Searching crystals that contain phosphorus for a target Young's modulus

This search goes through 11 crystals that contain phosphorus to find one with a Young's modulus of 67.9 GPa within 4.0 GPa. Candidates are calculated one by one using PET-MAD-S 1.6 in UPET 0.3.1. Here are the mean nearest-neighbour distances of the candidates, all from earlier calculations.

```
candidate,structure,mean nearest-neighbour distance (Å)
Hf3Ru3As2P,P-6,2.5413
K2Na2Pb2PN3,Fmm2,2.4716
BaSrCd4P4,C2/m,2.7530
Ga4In2As5P,Pm,2.4501
Al2SbP,P-4m2,2.4809
BaGe2P2,I4/mmm,2.7203
Ga5P4N,Imm2,2.2035
AlGa5As3PN2,Pm,2.1685
Ga2In2SbAsP2,Cm,2.4695
Al4AsP3,Pmm2,2.3822
AlIn3Sb2P2,Fmm2,2.5420
```

For crystals that contain phosphorus, earlier results suggest that the mean nearest-neighbour distance and the Young's modulus move in opposite directions: a larger mean nearest-neighbour distance mostly means a lower Young's modulus. The choice of candidate follows this rule. The search begins with Al2SbP. Its Young's modulus is 89.5 GPa. Since the result is too high, the next candidate should have a larger mean nearest-neighbour distance. We take AlIn3Sb2P2 (2.5420 Å) and get 68.6 GPa. This crystal meets the target of 67.9 GPa within the tolerance, so we stop after two runs.